A target density among crystals that contain sodium

This brief searches 13 crystals that contain sodium for a density of 5.99 g/cm³ within 0.20 g/cm³. Candidates are calculated one by one with PBE in GPAW.

The table gives the known mean atomic mass for every candidate.

```
candidate            mean atomic mass (u)
Na3SbSe3 (P2_13)                       61
NaBiSe2 (R-3m)                         97
Na2Li2TeSe (R3m)                       44
Na4NCl (P-6m2)                         24
Na2Te (Pnma)                           58
NaAlAg3 (P6/mmm)                       75
Na2ZnGe (Cmcm)                         46
NaZnF3 (Pnma)                          29
KNaPdH4 (I-4m2)                        25
Na4PbTeC (R3m)                         63
NaBiTe2 (R-3m)                        122
NaGe3P3 (Pmc2_1)                       48
NaAu2 (cubic Laves)                   139
```

Among crystals that contain sodium, a higher mean atomic mass has mostly gone with a higher density in earlier results. The choice follows this.

1. Starting with Na2ZnGe, the calculated density is 3.23 g/cm³.
2. As the value is below the target, NaBiSe2 is chosen next for its higher mean atomic mass of 97 u. It yields 5.87 g/cm³.

The result is close enough to the target, and the search among crystals stops here.